Let us find the biaxial strain in the (0001) plane at which Cd3TeS2 (P3m1) reaches a mean nearest-neighbour distance of 2.524 Å, to within 0.001 Å. We try settings one at a time, calculating each with VASP at the LDA level. For this exercise, a calculation can be done at -3, -2, -1 and 0 %, but not in between or beyond these values.

Run one is at 0 % and yields 2.542 Å.

The current value is too high, and stretching a crystal usually moves its atoms apart. Both together point to −2 % as the next setting. Running it gives 2.530 Å.

A linear estimate from the last two runs puts the target at roughly −3.0 %. The nearest setting we can use is −3 %, which gives 2.524 Å.

The result falls within the tolerance, so the search is finished after three runs.